Among 9 crystals of space group P6_3/m, which one reaches a maximum zone-centre phonon frequency without LO shift of 270.41 cm⁻¹, within 40.00 cm⁻¹? Calculations with PBEsol in Quantum ESPRESSO go through them one at a time. Each candidate's volume per atom is available from earlier work, summarised here:

\begin{tabular}{lr}
\hline
candidate & volume per atom (Å³) \\
\hline
LaCl3 & 25.84 \\
LaBr3 & 30.25 \\
Ge3N4 & 12.38 \\
Ba4Ta2O9 & 17.52 \\
Sn3N4 & 16.57 \\
YCl3 & 23.03 \\
Si3N4 & 10.48 \\
InH3O3 & 9.11 \\
SiP2O7 & 11.72 \\
\hline
\end{tabular}

Among crystals of space group P6_3/m, a larger volume per atom has mostly gone with a lower maximum zone-centre phonon frequency without LO shift in earlier results. That is used here to pick candidates.

1. For the first candidate, Ba4Ta2O9, the calculated maximum zone-centre phonon frequency without LO shift is 795.77 cm⁻¹.
2. The result is above the target. Moving to a larger volume per atom, we try YCl3 (23.03 Å³), which gives 268.01 cm⁻¹.

That is a match, which ends the search after two runs.